Let's find which of 13 crystals of space group Cmcm reaches a mean nearest-neighbour distance of 2.0536 Å, within 0.0400 Å. The mean nearest-neighbour distance of each candidate comes from PBEsol in ABINIT, one at a time.

What we already know for every candidate is the mean atomic mass, listed here.

```
candidate  mean atomic mass (u)
CaSi                         34
LiH2ClO                      12
Sn                          119
VAlB                         30
Na2TeO4                      34
Li4GeO4                      18
ZrSi2                        49
Na2SeO4                      27
NaMgF3                       21
TaInO4                       60
SrPd                         97
BaSbClO2                     65
Na2SO4                       20
```

Earlier results for crystals of space group Cmcm show that those with a higher mean atomic mass mostly have a larger mean nearest-neighbour distance. That gives us a way to choose the next candidate.

For the first run we take Na2SeO4 and get 1.8431 Å.

Since that's too low, we look for a higher mean atomic mass. For CaSi the mean atomic mass is 34 u, and the result is 2.7381 Å.

Using a straight line through the two latest results, we'd want a mean atomic mass of about 29 u. Among those left, VAlB is nearest at 30 u, and its result is 2.0872 Å.

This result falls within the tolerance, which makes this crystal the one being looked for.